# Steering the density of WSe2 (P6_3/mmc) with the biaxial strain in the (0001) plane

This search looks for the biaxial strain in the (0001) plane that gives WSe2 (P6_3/mmc) a density of 9.6 g/cm³, within 0.1 g/cm³. Each run is a calculation with PBE+D3(BJ) in GPAW. The calculations could be run only at -4.5, -3, -1.5 and 0 %.

The first run, at −4.5 %, gives 10.3 g/cm³.

The result is too high. Basic physics says that stretching a crystal usually lowers its density. This makes −3 % the sensible next setting. It returns 10.0 g/cm³.

By a linear estimate, the target lies near −1.0 %. The next run uses the closest setting, −1.5 %. It returns 9.8 g/cm³.

A straight line through the last two runs reaches the target at about 0.0 %. The nearest available setting is 0 %, which gives 9.6 g/cm³.

That is within the tolerance, so the search ends here.